# Exercise: the biaxial strain in the (0001) plane that gives HfW3Mo2N6 (P-3m1) a chosen strain normal to the plane

Problem: for HfW3Mo2N6 (P-3m1), which biaxial strain in the (0001) plane brings the strain normal to the plane to -0.565 % within 0.100 %? Each trial is a MACE-MPA-0 calculation in MACE 0.3.16. The search is restricted to -2, -1, +1 and +2 %, since no other settings can be run.

We begin at -1 % and obtain 0.570 %.

Because a crystal that is stretched in a plane usually gets thinner across it, a result that is too high calls for +1 % next. It gives -0.597 %. The result meets the target -0.565 % within the tolerance, so no further run is needed.